**Target formation energy: a search through crystals of space group R-3m**

This search covers 11 crystals of space group R-3m. It looks for a formation energy of −1.253 eV/atom, within 0.100 eV/atom. Each run is a PET-MAD-S 1.6 calculation in UPET 0.3.1 for a single candidate.

The following table gives each candidate with its mean atomic mass, known beforehand.

```
candidate,mean atomic mass (u)
Rb4TeS,83.6
CaCdF4,38.1
Cu2AgSn,88.4
Zr2HfTa2N5,79.3
ZrNb4C2N3,52.9
ZrAg,99.5
CuAu4,170.3
WMo,139.9
CsRbCl2,72.3
Nb4WSi5,69.6
K3Au3Sb2,119.0
```

For crystals of space group R-3m, earlier results link the mean atomic mass to the formation energy. A higher mean atomic mass mostly means a higher formation energy. Candidates are chosen accordingly. The first candidate is CsRbCl2. Its formation energy comes out as −2.249 eV/atom. The result falls short. The search moves to a higher mean atomic mass. The candidate is ZrAg, at 99.5 u. The result is 0.157 eV/atom. The last two results define a straight line. It reaches the target near a mean atomic mass of 83.6 u. Rb4TeS is the nearest candidate left, at 83.6 u. It gives −1.213 eV/atom. The tolerance is met. This crystal is the result of the search.